### Searching over biaxial strain in the (10-10) plane for a target band gap in Al3AsP2 (P3m1)

Our question: at what biaxial strain in the (10-10) plane does the band gap of Al3AsP2 (P3m1) reach 1.077 eV, within 0.010 eV? We answer it with LDA calculations in Quantum ESPRESSO 7.5. Before these calculations, each structure was relaxed with PBEsol. We can only run the calculation at a fixed set of settings. These are 0, +0.75, +1.5 and +2.25 %.

Run one, at 0 %, gives 1.243 eV. We started at the extreme setting. The value was too high. So we can only move in one direction, and +1.5 % comes next. It gives 1.082 eV. The result lies within the tolerance. The search is over after two runs.